**Dependence of the mean nearest-neighbour distance of VReTe2S2 (P-6m2) on biaxial strain in the (0001) plane**

Calculations with PBE+D3(BJ) in GPAW 26.7.0 are used to locate the biaxial strain in the (0001) plane at which the mean nearest-neighbour distance of VReTe2S2 (P-6m2) equals 2.5303 Å to within 0.0008 Å. Runs are available only at -1.5, -0.75, 0, +0.75 and +1.5 %.

The search starts at 0 %, where the value is 2.5347 Å. The last result is too high. Given that stretching a crystal usually moves its atoms apart, the search continues with -0.75 %. The result there is 2.5305 Å. This meets the target of 2.5303 Å within the allowed deviation. No further runs are needed.